The question was at which biaxial strain in the (010) plane the density of AlIn4As4P (Cm) reached 5.249 g/cm³, within 0.010 g/cm³. We answered it with r2SCAN calculations in VASP. The available settings were -3, -2, -1 and 0 %. No others could be used.

At 0 %, the first run gave 5.091 g/cm³. We had a value that was too low. The physics was clear: stretching a crystal usually lowers its density. So −2 % came next. Its result was 5.225 g/cm³.

Still short of the target, but in the right direction. We continued to −3 %, which gave 5.292 g/cm³. The target of 5.249 g/cm³ fell between the results for −3 % and −2 %. These were neighbours among the settings. Neither came within the tolerance. The search found no setting. The nearest result was 5.225 g/cm³, for −2 %. A linear estimate put the target at about −2.4 %.